We look for the biaxial strain in the (0001) plane at which BaZrB2O6 (R-3) has a strain normal to the plane of −2.768 %, within 0.300 %. The runs use PBEsol in VASP. Only the following settings are available for calculation: -2, -1, +1 and +2 %.

At +1 %, the first run yields −1.504 %.

The value so far is too high. Since a crystal that is stretched in a plane usually gets thinner across it, the next run uses +2 %. It gives −2.848 %.

The tolerance is met, so no further run is needed.

Interpolation places exactly −2.768 % at roughly +1.94 %.